Among 12 aluminium vacancies, a crystal is sought whose defect formation energy equals 5.512 eV to within 0.300 eV. Candidates are calculated one after the other with SevenNet-0+D3(BJ) in SevenNet 0.13.0. Earlier calculations provide the outward shift of the neighbours for each candidate, as given in the following table.

```
candidate   crystal structure                                                                   defect  mean outward shift of neighbours (Å)
Al2SbP                    R3m                      Al vacancy (next to 1 P and 3 Sb), cell of 27 atoms                                 -0.33
Al3Ga2As5                 R3m                               Al vacancy (site 2 of 3), cell of 29 atoms                                 -0.29
ScAlGa2N4                P3m1                                             Al vacancy, cell of 31 atoms                                  0.32
AlGaCu2O4                C2/m  Al vacancy, +2.4% biaxial strain in the (10-10) plane, cell of 31 atoms                                  0.16
Al2SbAs                  P3m1                     Al vacancy (next to 1 As and 3 Sb), cell of 35 atoms                                 -0.31
ZnAl2S4                spinel                                             Al vacancy, cell of 27 atoms                                 -0.02
Al4C3                    R-3m                               Al vacancy (1-fold site), cell of 48 atoms                                  0.15
YSc2AlN4                  R3m                                             Al vacancy, cell of 31 atoms                                  0.14
Al8Te4SeS3                  –                        Al vacancy (site 3 of 4), sheet, cell of 31 atoms                                 -0.39
LiAlSe2                  R-3m                                             Al vacancy, cell of 27 atoms                                  0.15
Al2GaP3                  P3m1                               Al vacancy (site 1 of 2), cell of 23 atoms                                 -0.31
Al5SbAs3P                  Cm                     Al vacancy (next to 2 As and 2 Sb), cell of 29 atoms                                 -0.32
```

In earlier results for aluminium vacancies, the outward shift of the neighbours and the defect formation energy mostly rise together: a larger outward shift of the neighbours goes with a higher defect formation energy. This is used to select candidates. For the Al vacancy in Al8Te4SeS3, the first candidate, the calculated defect formation energy is 0.254 eV. As the value falls short of the target, the next candidate is chosen with a larger outward shift of the neighbours. This is the Al vacancy in ZnAl2S4 (-0.02 Å), which yields 5.603 eV. Having reached the target after two runs, the search ends with this crystal.